The question considered is which pressure brings the mean nearest-neighbour distance of Ti (bcc) to 2.6876 Å, with a tolerance of 0.0060 Å. It is answered by MACE-MPA-0 calculations in MACE. Calculations are available only at the following settings: 0, 5, 10 and 20 GPa.

The run at 0 GPa, the first of the series, gives 2.8051 Å. As pressure usually brings the atoms closer together, and the value obtained so far was too high, the search continued with 5 GPa. The result was 2.7606 Å. From the last two points, a linear estimate puts the target at roughly 13.2 GPa. The nearest setting is 10 GPa, where the result is 2.7294 Å. On a straight line through the last two results, the target lies at approximately 16.7 GPa. At 20 GPa, the closest available setting, the value is 2.6851 Å. As the result falls within the tolerance, the search is complete.